Search among crystals of space group R3m that contain carbon for a wanted longitudinal speed of sound

Of 9 crystals of space group R3m that contain carbon, which reaches a longitudinal speed of sound of 5.2 km/s (tolerance 0.1 km/s)? Each candidate is calculated in turn with SevenNet-l3i5 in SevenNet 0.13.0. Listed below, the mean atomic mass of every candidate, known beforehand.

\begin{tabular}{lr}
\hline
candidate & mean atomic mass (u) \\
\hline
SiC & 20.0 \\
TiTa3NbC5 & 74.4 \\
HfMoCN & 75.1 \\
Hf4CrCN4 & 83.4 \\
TaMoSiC & 79.2 \\
TiTaSiC & 67.2 \\
WMoC & 97.3 \\
HfWSiC & 100.6 \\
Zr5AlSiC3 & 54.7 \\
\hline
\end{tabular}

The choice of candidate relies on earlier results for crystals of space group R3m that contain carbon, in which a higher mean atomic mass mostly came with a lower longitudinal speed of sound.

Run 1: HfMoCN. Result 6.3 km/s.

The result is too high. The next candidate is Hf4CrCN4, with a higher mean atomic mass of 83.4 u. It gives 5.2 km/s.

That matches the target within tolerance. The search ends with this crystal.